Target bulk modulus for AlSb (zinc blende): search over pressure

The aim is to find the pressure at which the bulk modulus of AlSb (zinc blende) reaches 71 GPa, within 2 GPa. This is determined by calculations with PBEsol in Quantum ESPRESSO. Calculations are available only at the following settings: 0, 2, 4 and 8 GPa.

A first calculation at 0 GPa gives 54 GPa. The first run used the extreme setting at one end of the available range, and its value was already too low. Only settings on one side of it could therefore raise the value, and the next run used 2 GPa, which gave 62 GPa. From a straight line through the two latest runs, the target lies at about 4.2 GPa. The nearest setting available is 4 GPa. It gives 71 GPa. The result agrees with the target of 71 GPa within the tolerance, so no further runs were made.